The question was which of these 14 crystals that contain lutetium has a band gap of 3.4 eV, give or take 0.1 eV. I ran the candidates one by one with TPSS in VASP 6.6.1. All crystal structures come from an earlier relaxation with PBEsol. These are the known mean atomic masses of the candidates:

```
candidate	mean atomic mass (u)
LuMg2 (P6_3/mmc)	75
Lu3InN (Pm-3m)	131
LuAgSeO (I4_1md)	94
SmLuCl6 (P-6)	67
LuBS3 (R-3c)	56
LuVO4 (I4_1/amd)	48
LaLuTaNbO8 (P2)	60
LaLuAl2O6 (I-42m)	46
LuBSe3 (R-3c)	85
Rb2LuYMg8Sb8 (C2/m)	80
LuNbMo4 (F-43m)	109
LuNbO4 (P2/c)	55
Lu2TaNbO8 (P2)	63
Lu2AlBiO6 (I4/m)	68
```

The choice follows a trend seen for crystals that contain lutetium: where the mean atomic mass is higher, the band gap is mostly smaller.

First up was LaLuAl2O6. The result was 3.9 eV. The result was above the target. So I went to a higher mean atomic mass and chose LuNbO4 (55 u). That gave 3.4 eV. That matches 3.4 eV within the tolerance. This is the one. It took two runs.